**A crystal of specified formation energy from crystals that contain indium**

PBE calculations in GPAW 26.7.0, one candidate at a time, seek a formation energy of -0.5014 eV/atom (within 0.0200 eV/atom) among 15 crystals that contain indium. The table lists the mean nearest-neighbour distance of each candidate, as obtained in earlier calculations.

| candidate | structure | mean nearest-neighbour distance (Å) |
|---|---|---|
| ZnIn2 | I4/mcm | 2.93 |
| InCu6Bi | Pmm2 | 2.62 |
| Li2LaIn | Heusler | 3.09 |
| InCu | P4/mmm | 2.87 |
| ScGaInN3 | P3m1 | 2.23 |
| InAuS2 | P3m1 | 2.49 |
| Al2Ga2InSb4As | Cm | 2.63 |
| YInN2 | I4_1/amd | 2.32 |
| InCuAuSb | P3m1 | 2.72 |
| AlInSbAs | Pm | 2.61 |
| InAgBi2 | Immm | 3.01 |
| LiMn2InTe4 | I-42m | 2.73 |
| In2AsP | R-3m | 2.79 |
| InBi | zinc blende | 2.96 |
| In2SeS | Pmn2_1 | 2.58 |

For crystals that contain indium, earlier results link a larger mean nearest-neighbour distance mostly to a higher formation energy. The search uses this to choose candidates.

1. For InAuS2, the first candidate, the formation energy is -0.2490 eV/atom.
2. Too high, hence a smaller mean nearest-neighbour distance. ScGaInN3, at 2.23 Å, gives -0.4884 eV/atom.

This crystal meets the target -0.5014 eV/atom within the tolerance and ends the search after two runs.